To identify which of 13 crystals that contain sulfur has a band gap of 3.156 eV within 0.200 eV, we compute the band gap of individual candidates sequentially with G0W0@HSE06 in VASP 6.6.1. Structural relaxation preceded the present calculations and was carried out with PBEsol.

The mean atomic mass of each candidate, already known, is listed below.

```
candidate   structure  mean atomic mass (u)
In2Ag2S3O          Pm                    70
Zn2AlAgS4       I-42m                    49
ZnAlCdAgS4        I-4                    55
NaHS           Pmc2_1                    19
KNa3H4S4           P1                    20
K3NaH4S4           P1                    23
HgSnS2           P3m1                    96
InAgS2           R-3m                    72
HgPtS2           P3m1                   115
HgPbSeS          P3m1                   130
Zn4Te2SeS          Cm                    78
ZnHgSeS          P3m1                    94
NbCu3S4         P-43m                    51
```

For crystals that contain sulfur, prior data suggest that the mean atomic mass and the band gap move in opposite directions: a higher mean atomic mass mostly coincides with a smaller band gap. This relation is used to guide the search.

The search starts with K3NaH4S4, which gives 5.941 eV. The value lies above the target. The next candidate, Zn4Te2SeS, has a higher mean atomic mass of 78 u and gives 2.323 eV. A linear estimate from the two most recent results suggests a mean atomic mass of approximately 65 u. The nearest remaining candidate is In2Ag2S3O, with 70 u, which yields 1.802 eV. The result for In2Ag2S3O moved away from the target, contrary to the rule of thumb, indicating that the mean atomic mass is not the only factor. The search continues. With the result too low, Zn2AlAgS4 is selected for its lower mean atomic mass (49 u). Its calculated value is 3.586 eV. A linear estimate places the target at a mean atomic mass of about 54 u. Among the candidates still available, ZnAlCdAgS4 (55 u) lies nearest and returns 3.179 eV. This crystal is therefore the one sought, and the search ends after five runs.